This section describes a search for the biaxial strain in the (001) plane that brings the mean nearest-neighbour distance of In2CdO4 (spinel) to 2.1795 Å, with a tolerance of 0.0006 Å. All runs use PET-MAD-S 1.6 in UPET. No setting other than 0, +0.8, +1.6 and +2.4 % can be used in a run.

The initial setting is 0 %, for which the calculation gives 2.1873 Å.

The first run was made at the extreme setting of the range, and the value obtained there was too high. Only settings on one side remain, so +0.8 % is run next. It gives 2.1833 Å.

A linear estimate places the target at about +1.56 %. Since +1.6 % is the nearest setting available, the next run is made there, with a result of 2.1793 Å.

The search therefore ends, the target of 2.1795 Å having been reached within the tolerance after three runs.